Determination of the biaxial strain in the (100) plane that gives ZrTiO4 (Cmmm) a specified maximum zone-centre phonon frequency without LO shift

The aim is to determine at which biaxial strain in the (100) plane the maximum zone-centre phonon frequency without LO shift of ZrTiO4 (Cmmm) reaches 883.15 cm⁻¹, within 3.00 cm⁻¹. This is addressed with calculations at the rigid-ion Morse level in LAMMPS. Calculations are available only at -1.6, -0.8, 0, +0.8 and +1.6 %.

A first calculation at −1.6 % yields 949.78 cm⁻¹. A value that is too high at the very edge of the range leaves only one direction open. Accordingly, 0 % is tried next, with a result of 910.24 cm⁻¹. A straight line through the two most recent results suggests the target near +1.10 %. The closest available setting is at +0.8 %, and there the value is 894.90 cm⁻¹. On a linear estimate from the last two points, the target would be met at about +1.41 %. A run at +1.6 %, the nearest setting available, gives 882.27 cm⁻¹. This satisfies the tolerance. The search therefore ends, having required four runs in total.